## Screening crystals of three elements by effective hole mass

Goal: an effective hole mass of 1.93 mₑ, within 0.07 mₑ, among 14 crystals of three elements. Candidates are calculated singly with PBEsol in GPAW. The band gap of every candidate is already known from earlier calculations. The table lists these values.

```
candidate     structure  band gap (eV)
Si7SnC8            P3m1           0.72
NaLiSe2        P6_3/mmc           0.31
MgTiO3               Cm           2.55
SrCaO2            P-6m2           3.06
BaLiBi         P6_3/mmc           0.40
LuTaO4            P-4m2           2.02
Zr3HfO8            C2/m           3.65
YNiSb      half-Heusler           0.31
Zn3WN4           Pmn2_1           2.52
Si5SnC6              C2           1.30
KPO3                R3m           3.08
B6PN5              P31m           3.39
ZnSiN2           Pna2_1           3.42
ZrHf3S8           I-42m           0.93
```

Among crystals of three elements, a larger band gap mostly goes with a larger effective hole mass, as earlier results show. The search uses this to pick candidates.

The first candidate is ZnSiN2, with an effective hole mass of 1.18 mₑ.

The value falls short of the target. A crystal with a larger band gap is next, Zr3HfO8 with 3.65 eV, and it gives 1.96 mₑ.

Its value matches the target of 1.93 mₑ within the tolerance, so this is the crystal we were looking for.